The question is which of 12 films that contain arsenic has a band gap of 0.863 eV, within 0.060 eV. The band gap is calculated one candidate at a time with PBE in VASP.

The candidates and their mean nearest-neighbour distances, known from earlier calculations, are shown in the table below.

| candidate | crystal structure | film | mean nearest-neighbour distance (Å) |
|---|---|---|---|
| Ga3SbAsP(010) | Cm | 8.2 Å | 2.437 |
| CdSiAs2(11-20) | – | 8 Å, As at the surface | 2.409 |
| Ga3SbAs2(010) | Imm2 | 12.5 Å | 2.520 |
| RuOsAs4(110) | P2/m | 5.3 Å | 2.431 |
| BaRu2As2(101) | I4/mmm | 7.9 Å | 2.618 |
| Ga4SbAs2P(010) | Cm | 4.1 Å | 2.410 |
| BaPtAs(001) | P2_13 | 10.2 Å | 2.713 |
| BaNi2As2(100) | I4/mmm | 4.2 Å | 2.466 |
| Al2Ga3As3P2(11-20) | R3m | 4.0 Å | 2.369 |
| AlIn2As3(010) | Cc | 12.8 Å | 2.536 |
| LiMnAsO4(100) | I-4 | 10.0 Å | 1.789 |
| EuCd2As2(0001) | P-3m1 | 7.3 Å | 2.773 |

For films that contain arsenic, earlier results link the mean nearest-neighbour distance and the band gap. Where the mean nearest-neighbour distance is larger, the band gap is mostly smaller. This guides the selection.

We start with Ga4SbAs2P(010). The calculation gives 1.445 eV. Too high, so we move to a larger mean nearest-neighbour distance. The candidate is AlIn2As3(010), at 2.536 Å. The calculation yields 0.846 eV. This matches the target of 0.863 eV within the tolerance. It is the crystal that was sought.